A target band gap among films that contain aluminium

We searched 11 films that contain aluminium for a band gap of 0.7 eV (tolerance 0.1 eV), calculating one candidate after another with PBEsol in VASP 6.6.1. For each candidate, the mean nearest-neighbour distance from earlier calculations is as follows:

| candidate | crystal structure | film | mean nearest-neighbour distance (Å) |
|---|---|---|---|
| AlGaInAs3(010) | Imm2 | 8.2 Å | 2.4764 |
| Al3Cu2(101) | I4/mmm | 8.2 Å | 2.5178 |
| ZnAlAsSe(11-20) | R3m | 6.0 Å | 2.4087 |
| Al4GaAs2P3(11-20) | R3m | 3.9 Å | 2.3276 |
| Al4Co2NiPt(110) | P4/mmm | 6.0 Å | 2.4546 |
| Al3Ga2P5(010) | Cm | 5.8 Å | 2.3380 |
| Sc3Al2Ni3(111) | – | 10 Å, Ni at the surface | 2.5108 |
| AlGa3As2P2(11-20) | R3m | 3.9 Å | 2.3317 |
| Al4AsP3(010) | Cm | 3.9 Å | 2.3112 |
| Al2GaAsP2(010) | Imm2 | 5.9 Å | 2.3631 |
| Al2GaInP4(11-20) | P3m1 | 3.9 Å | 2.3211 |

For films that contain aluminium, earlier results show that a larger mean nearest-neighbour distance mostly goes with a smaller band gap. The choice of candidate follows this.

Starting with Al4Co2NiPt(110), we obtain 0.0 eV. Below the target, hence a smaller mean nearest-neighbour distance: Al3Ga2P5(010), with 2.3380 Å, gives 0.4 eV. Too low. A smaller mean nearest-neighbour distance should help, so Al2GaInP4(11-20) (2.3211 Å) comes next, giving 2.0 eV. Above the target, hence a larger mean nearest-neighbour distance: AlGa3As2P2(11-20), with 2.3317 Å, gives 1.7 eV. The closest result was 0.4 eV, obtained for Al3Ga2P5(010). That is not close enough, as the results and the guiding rule indicate a mean nearest-neighbour distance between 2.3317 Å and 2.3380 Å, and no candidate left untried lies in that range. The search therefore closes without a result.